## Finding the strain along [010] under uniaxial stress that gives MgCd2SnO4 (Amm2) a target minimum direct gap

This search asks at which strain along [010] under uniaxial stress the minimum direct gap of MgCd2SnO4 (Amm2) reaches 0.85 eV, within 0.01 eV. LAK calculations in VASP answer it. We take the crystal structures from relaxations carried out with r2SCAN+D3(BJ). For this question, the data set offers runs at -2, -1, 0, +1 and +2 % and nowhere else.

The first run, at +1 %, gives 0.93 eV. The result exceeds the target. To learn which way to move, we add a run at +2 % and get 0.96 eV.

From a linear estimate through the last two points, the target lies near -1.7 %. We take -2 %, the nearest setting, and get 0.83 eV. A linear estimate from the last two runs puts the target near -1.4 %. We run at -1 %, the closest setting available, and obtain 0.86 eV. The result is close enough to the target, and no further run is needed.